We wanted to find the biaxial strain in the (001) plane at which LaNiSi (I4_1md) had a mean nearest-neighbour distance of 2.5604 Å, give or take 0.0007 Å. For that we ran LDA in the unnamed code. Only the settings -3, -2, -1 and 0 % are admissible for the calculations.

The first run, at 0 %, gave 2.5415 Å. That first run, at the outermost setting, gave a value that was too low. Nothing lay past it, so we went the other way to -2 %, and the result was 2.5585 Å. Since the last step had not gone far enough, we went on past it to -3 %. That gave 2.5602 Å. This result was close enough to the target of 2.5604 Å, and the search ended after three runs.